The band gap of crystals that contain indium: locating a target value

We have 12 crystals that contain indium. We look for one with a band gap of 0.53 eV, within 0.10 eV. Each candidate is calculated separately with rSCAN, using GPAW. Structure relaxation was done earlier, with PBEsol.

Each candidate comes with a known mean atomic mass, shown in the table.

| candidate | structure | mean atomic mass (u) |
|---|---|---|
| Al2InAsP2 | I-4m2 | 51 |
| LaScInBiO6 | Pm | 60 |
| GaInO3 | R32 | 47 |
| GaInSbAs | P3m1 | 95 |
| GaInAs2 | P-4m2 | 84 |
| AlGa2InSb4 | P3m1 | 96 |
| InAs | rock salt | 95 |
| In3SbAs2 | I-4m2 | 103 |
| Y2AlInN4 | P3m1 | 47 |
| GaIn2AsP2 | P3m1 | 73 |
| ScInO3 | R3c | 42 |
| AlInO3 | P6_3/mmc | 38 |

Among crystals that contain indium, a higher mean atomic mass mostly goes with a smaller band gap. This is known from earlier results, and it guides our choice. First we calculate Y2AlInN4. This gives 1.52 eV. The result lies above the target. So we turn to LaScInBiO6, which has a higher mean atomic mass of 60 u. Its value is 2.36 eV. The value for LaScInBiO6 went away from the target. The mean atomic mass is clearly not the only factor. The search continues. We are too high. A crystal with a higher mean atomic mass should help. GaInSbAs has 95 u and gives 0.15 eV. A linear estimate from the last two results gives a mean atomic mass of about 89 u. Among the crystals left, GaInAs2 is nearest, at 84 u. There we get 0.32 eV. A straight line through the last two results puts the target at a mean atomic mass of about 70 u. Of the crystals left, GaIn2AsP2 comes nearest, with 73 u. It gives 0.47 eV. This is the crystal sought. We found it after five runs.